### Finding the biaxial strain in the (001) plane at which ErNiSb (half-Heusler) reached the volume per atom we wanted

We wanted to find the biaxial strain in the (001) plane at which ErNiSb (half-Heusler) had a volume per atom of 19.73 Å³, give or take 0.03 Å³. For that we ran PBEsol in VASP. Only the settings -2.25, -1.5, -0.75 and 0 % are admissible for the calculations.

To begin with we ran at 0 %, and the result was 20.41 Å³. Since stretching a crystal usually gives it more volume, and our value was too high, we went to -1.5 % next. It came out at 19.96 Å³.

Joining the last two results with a straight line pointed to about -2.27 % for the target. The run at -2.25 %, the nearest available setting, gave 19.74 Å³. That was within the tolerance, so we stopped there.